# On the biaxial strain in the (0001) plane required for a given density in Ga2Ge2Te5 (P-3m1)

At which biaxial strain in the (0001) plane does the density of Ga2Ge2Te5 (P-3m1) reach 6.66 g/cm³, within 0.01 g/cm³? This was determined by LDA calculations in CP2K. Calculations are available only at -2, -1, 0, +1 and +2 %.

The search begins at 0 %, where the result is 6.59 g/cm³. The result up to this point is too low. Given that stretching a crystal usually lowers its density, the setting -2 % is taken next, and it gives 6.72 g/cm³. According to a straight line through the last two values, the target should be met at roughly -1.1 %. The run at -1 %, the nearest setting available, gives 6.66 g/cm³. This result is close enough to the target, within the stated tolerance, and the search ends at this point.